To find the strain along a shortest lattice vector under uniaxial stress at which GaSe (single layer) has a band gap of 2.01 eV (within 0.01 eV), I ran a series of PBEsol calculations in GPAW. Calculations can only be run at the following settings: 0, +0.5, +1 and +1.5 %.

At 0 %, the calculation gives 2.10 eV.
Since the starting point was an extreme setting and the result was too high, the search can only move in one direction. The next candidate is +1 %, and it yields 2.01 eV.
This meets the target within the tolerance. The search is complete after two runs.